**Searching crystals of space group I-4 for a target formation energy**

Among 8 crystals of space group I-4, which one has a formation energy of −1.41 eV/atom, to within 0.04 eV/atom? Each candidate is calculated in turn with PET-OMAD-S+D3(BJ), using UPET 0.3.1. The table below lists the mean atomic mass of each candidate, which is already known.

| candidate | mean atomic mass (u) |
|---|---|
| Zn2SiGeAs4 | 66.40 |
| Zn2SiGeP4 | 44.42 |
| Cu2ZnSnS4 | 54.93 |
| LiAlSi2N4 | 18.27 |
| Zn2SiGeSb4 | 89.81 |
| ZnGa2S4 | 47.58 |
| GaAg2BTe4 | 100.83 |
| CaMgPb2P4 | 75.33 |

Previous work on crystals of space group I-4 shows that a higher mean atomic mass mostly comes with a higher formation energy, which gives us a sensible order in which to try the candidates.

For Zn2SiGeP4, the first candidate, the calculated formation energy is −0.23 eV/atom.

Since the value is too high, we try LiAlSi2N4, whose mean atomic mass is lower at 18.27 u. The result is −1.40 eV/atom.

That is within the tolerance, so the search ends here after two runs.